We search 13 crystals that contain boron for a formation energy of -1.160 eV/atom, within 0.050 eV/atom, calculating one candidate at a time with r2SCAN+rVV10 in VASP. Each candidate's mean atomic mass is known beforehand and is given here.

```
candidate	mean atomic mass (u)
B2PN (Pm)	16.7
B2PN (P-6m2)	16.7
BP (P6_3/mmc)	20.9
Ga3B3P2N4 (P3m1)	30.0
AlBN2 (Aem2)	16.5
ScB3N4 (Imm2)	16.7
InB2PN2 (I-4m2)	32.6
InBP2 (P-3m1)	46.9
GaBPN (P3m1)	31.4
AlBAsN (Amm2)	31.7
BN (wurtzite)	12.4
InB3N4 (Imm2)	25.4
AlBSbAs (P3m1)	58.6
```

Earlier results for crystals that contain boron show that those with a higher mean atomic mass mostly have a higher formation energy. This trend guides the choice of candidates.

We start with GaBPN, which gives -0.358 eV/atom. This lies above the target. With its lower mean atomic mass of 12.4 u, BN is calculated next and gives -1.407 eV/atom. The result falls short of the target. The next candidate therefore has a higher mean atomic mass: BP (20.9 u), which gives -0.085 eV/atom. A linear estimate from the last two results places the target near a mean atomic mass of 14.0 u. The closest remaining candidate is AlBN2, at 16.5 u, with -1.191 eV/atom. This crystal satisfies the tolerance and is the one looked for, and the search concludes after four runs.